**Screening mercury-doped crystals for a target change in volume per atom**

Among 15 mercury-doped crystals, we look for one whose change in volume per atom lies within 0.20 % of 1.52 %. The calculations use the unnamed code at the PBEsol level, one candidate at a time.

Values of distance to the site's neighbours from earlier calculations are available for all candidates:

| candidate | crystal structure | defect | mean distance to neighbours (Å) |
|---|---|---|---|
| CdTe | P3_121 | Hg-doped, cell of 24 atoms | 2.8479 |
| GaAlSb2 | I-42d | Hg-doped, cell of 40 atoms | 2.7483 |
| ZnMoO4 | P2/c | Hg-doped, cell of 24 atoms | 2.2749 |
| LaGaO3 | R-3c | Hg-doped, cell of 30 atoms | 2.1903 |
| Cd2Si2As3P | C2 | Hg-doped, cell of 32 atoms | 2.6082 |
| CdSe | zinc blende | Hg-doped, cell of 32 atoms | 2.6543 |
| Al6InSb7 | R3m | Hg-doped, cell of 56 atoms | 2.7514 |
| TiNbAl12W2 | I4/mmm | Hg-doped, cell of 32 atoms | 2.8262 |
| Al5In3P8 | Cm | Hg-doped, cell of 32 atoms | 2.5151 |
| Ga4GeO8 | C2/m | Hg-doped, cell of 26 atoms | 2.2151 |
| AlGaInP3 | P3m1 | Hg-doped, cell of 24 atoms | 2.5119 |
| ZnCdSi2As4 | I-4 | Hg-doped, cell of 64 atoms | 2.6104 |
| La2Al3In | Pmm2 | Hg-doped, cell of 24 atoms | 2.7086 |
| AlGa2In2As5 | R3m | Hg-doped, cell of 30 atoms | 2.5818 |
| Zn4SeS3 | R3m | Hg-doped, cell of 32 atoms | 2.5015 |

Earlier results for mercury-doped crystals show that those with a larger distance to the site's neighbours mostly have a smaller change in volume per atom, and this guides the choice of the next candidate.

We begin with Hg-doped La2Al3In, which gives 0.66 %.

Since the value is too low, Hg-doped ZnCdSi2As4 is tried next because of its smaller distance to the site's neighbours of 2.6104 Å. Its result is 0.70 %.

The result lies below the target. We therefore move to a smaller distance to the site's neighbours and try Hg-doped Al5In3P8 (2.5151 Å), which gives 1.02 %.

As the value falls short of the target, a crystal with a smaller distance to the site's neighbours is chosen next. This is Hg-doped Zn4SeS3, at 2.5015 Å, and the result is 1.77 %.

As the value exceeds the target, a crystal with a larger distance to the site's neighbours is chosen next. This is Hg-doped AlGaInP3, at 2.5119 Å, and the result is 1.19 %.

After five runs, the workflow stops without finding a suitable crystal. The rule that guided the search, taken together with the values obtained, places the required distance to the site's neighbours between 2.5015 Å and 2.5119 Å. No untried candidate lies within that interval. The nearest value came from Hg-doped Zn4SeS3, with 1.77 %.